# Finding a crystal with a given band gap among crystals that contain phosphorus

We had 10 crystals that contain phosphorus and wanted one with a band gap of 1.75 eV, give or take 0.08 eV. Each candidate took its own SCAN calculation in GPAW, one after the other. The structures we used had already been relaxed with PBEsol, a different method from the one used here.

The table below gave the mean atomic mass of each candidate, known before the search started.

```
candidate      structure  mean atomic mass (u)
Cu3P               P-3m1                  55.4
AlGa2P3             Imm2                  43.2
BP           zinc blende                  20.9
CaCd2P2            P-3m1                  65.4
Al3Ga2As3P2           Cm                  50.7
Al2GaP3             Imm2                  36.1
Ga4SbAs2P             Cm                  72.7
AlBP2               P3m1                  24.9
GaIn2P3            P-3m1                  65.4
AlIn2SbP2           P3m1                  73.4
```

We relied on a trend from earlier results for crystals that contain phosphorus: a higher mean atomic mass mostly came with a smaller band gap.

The first candidate was Ga4SbAs2P, and its band gap came out as 0.22 eV.

To bring the value up, the next pick had a lower mean atomic mass. It was Al2GaP3, whose mean atomic mass was 36.1 u, and the result was 1.91 eV.

We drew a straight line through the last two points, which hit the target at a mean atomic mass of about 39.6 u. The closest remaining candidate was AlGa2P3 (43.2 u), and it came out at 1.90 eV.

Since the result was above the target, we moved to a higher mean atomic mass and took Cu3P (55.4 u), which gave 0.00 eV.

It was too low, so we went for a crystal with a lower mean atomic mass. That was Al3Ga2As3P2, at 50.7 u, and it came out at 1.76 eV.

That result met the target, and we were done after five runs.